## Which of the crystals of space group Pmm2 meets a target volume per atom

This search looks for a volume per atom of 16.9 Å³, within 0.5 Å³, among 10 crystals of space group Pmm2, calculating one candidate at a time with PBEsol in VASP. Each candidate's mean atomic mass is known in advance and listed below.

```
candidate      mean atomic mass (u)
HfPbSO2                       89.95
TlCuSeS                       94.74
Ba2LaCu2BiO7                  66.28
AlGaSbAs                      73.35
In3Sb                        116.55
Co6RhRu                       69.70
Ti2Al5Mo                      40.82
Al4NiIrRu2                    70.12
Al6Co2NiCuAg2                 51.48
Fe4Ni2PdPt                    80.28
```

The choice draws on earlier results for crystals of space group Pmm2: there, a higher mean atomic mass usually comes with a larger volume per atom.

For Co6RhRu, the first candidate, the volume per atom comes out as 11.2 Å³. Too low, so the search moves to a higher mean atomic mass and takes HfPbSO2 (89.95 u), which yields 17.0 Å³. That matches the target of 16.9 Å³, so this is the crystal sought. The search ends after two runs.